Memo: biaxial strain in the (001) plane needed to reach a target density for W2Mo2SeS7 (Pm)

The task is to locate the biaxial strain in the (001) plane at which W2Mo2SeS7 (Pm) reaches a density of 6.720 g/cm³, with a tolerance of 0.010 g/cm³. Calculations were done with r2SCAN+D3(BJ) in VASP. Only the following settings can be checked: -2.4, -1.6, -0.8 and 0 %.

The first run, at -0.8 %, gives 6.629 g/cm³. So far the value is too low, and stretching a crystal usually lowers its density. On that basis -2.4 % is next. Outcome: 6.804 g/cm³.

The next setting comes from a straight line through the last two runs, which hits the target at roughly -1.63 %. Nearest available is -1.6 %, with 6.716 g/cm³. The result meets the target (6.720 g/cm³) within tolerance. Search complete.

For reference, the runs are tabulated here in the sequence in which they were carried out.

```
strain (%),density (g/cm³)
-0.8,6.629
-2.4,6.804
-1.6,6.716
```